## Picking a crystal by band gap among crystals of space group P-1

The goal is to find, among 11 crystals of space group P-1, a crystal whose band gap is 1.353 eV to within 0.100 eV. The band gap was computed with LDA in GPAW, candidate by candidate. The atomic positions and cells were relaxed with PBE first, and the calculations here were run on those structures. For each candidate, the mean atomic mass is already available:

```
candidate       mean atomic mass (u)
Li3ScMo2As2O14                    29
CsSb2S4                           72
Y2TaNbO8                          48
Li3GaMo2As2O14                    30
ZrHf3O8                           63
Sr5Sb3O12                         50
Li3InMo2As2O14                    32
RbCdGeAs2                         84
Pb4AsTe2Br                       155
Li3AlMo2As2O14                    28
RbSb2S4                           65
```

Earlier results for crystals of space group P-1 show that a higher mean atomic mass mostly goes with a smaller band gap, so that's a useful guide for picking the next candidate.

1. I started with Li3ScMo2As2O14, which gives 2.814 eV.
2. Since the result is above the target, I picked a crystal with a higher mean atomic mass, CsSb2S4 with 72 u, and got 1.292 eV.

This crystal fits 1.353 eV, which means the search is over after two runs.